Finding the right biaxial strain in the (110) plane for a target minimum direct gap of BeO (zinc blende)

At what biaxial strain in the (110) plane is the minimum direct gap of BeO (zinc blende) equal to 7.09 eV, within 0.03 eV? We settle this with LDA calculations in Elk 10.4.9. The structures used here had already been relaxed with r2SCAN. In this set of calculations, runs are possible at -1, 0, +1 and +2 % and nowhere in between.

Starting at 0 %, we obtain 7.55 eV.
This lies above the target. To see which way the value moves, we run at -1 % as well and get 7.68 eV.
Wrong direction. Going to the other side, at +1 %, we get 7.32 eV.
From a linear estimate, the target should lie near +2.3 %. The closest setting available is +2 %, giving 7.09 eV.
That is within the tolerance, so the search ends here after four runs.